We seek the thickness of a film with (100) faces at which the ionisation energy of Al2GaAs3 (I-4m2) equals 5.595 eV to within 0.020 eV. The calculations use HSE06@PBE as implemented in GPAW 26.7.0. All structures used here were relaxed beforehand with PBEsol. Runs are limited to 4, 6, 8 and 10 Å, and no intermediate settings are available.

The initial calculation at 8 Å yields 5.634 eV. The value exceeds the target. Since one run alone does not indicate the direction, we try 6 Å next and obtain 5.635 eV. Since the last step moved away from the target, the next setting is 10 Å, in the opposite direction. The result is 5.587 eV. The target value is thus reached within the tolerance, and the search ends at this point.